We looked for the share of As replaced by P that brings the band gap of CdAs2 (I4_122) to 0.405 eV, with a tolerance of 0.020 eV, using PBEsol in VASP 6.6.1. The runs were limited to 0, 25, 50, 75 and 100 %, so no other settings were available to us.

The first run, at 0 %, gives 0.251 eV. The value from the first run, at the extreme setting, was too low. With only one direction left to go, we moved on to 25 %. This run gave 0.392 eV. This is close enough to 0.405 eV, and we are done after two runs.